Using Quantum ESPRESSO and PBEsol, a series of runs was performed on BaS (rock salt) to locate the share of S replaced by Se at which its maximum zone-centre vibration frequency equals 148.3 cm⁻¹ within 3.0 cm⁻¹. Results can be obtained at 0, 25, 50, 75 and 100 %, but not at intermediate or further settings.

A first calculation at 100 % gives a value of 118.4 cm⁻¹. The value from the first run, taken at an end of the range, was too low. Since the search cannot go further in that direction, it proceeds to 50 %, where the value is 149.2 cm⁻¹. This result is close enough to the target, within the stated tolerance, and the search ends at this point.